Adjusting biaxial strain in the (111) plane to reach a target mean nearest-neighbour distance for ZnTe (zinc blende)

PBEsol calculations in VASP are used to find the biaxial strain in the (111) plane at which ZnTe (zinc blende) has a mean nearest-neighbour distance of 2.6305 Å, to within 0.0005 Å. The available settings are -0.5, 0, +0.5 and +1 %, and no runs can be made at other values.

First run at +0.5 %: 2.6292 Å.

The last result is too low, and stretching a crystal usually moves its atoms apart. The next run therefore uses +1 % and gives 2.6304 Å.

This is within the tolerance, so the search ends.